### Finding the share of Ge replaced by C that gives SiGe (zinc blende) the wanted shear modulus

This search concerns SiGe (zinc blende). We want the share of Ge replaced by C at which its shear modulus is 106 GPa, within 6 GPa. All runs use PBEsol in VASP 6.6.1. The available settings are 0, 25, 75 and 100 %. No other values can be used.

At 25 %, the first run gives 65 GPa. Too low. With only one run, the direction is unknown. So we try 0 % next and get 58 GPa.

We went the wrong way. A run on the other side, at 100 %, gives 187 GPa. The results at 25 % and 100 % bracket the target. Next we run at 75 %, between the two. It gives 108 GPa. This lies within the tolerance. The search took four runs.

All runs are collected in the following table, in the order in which they were made.

```
share replaced (%)  shear modulus (GPa)
25                                   65
0                                    58
100                                 187
75                                  108
```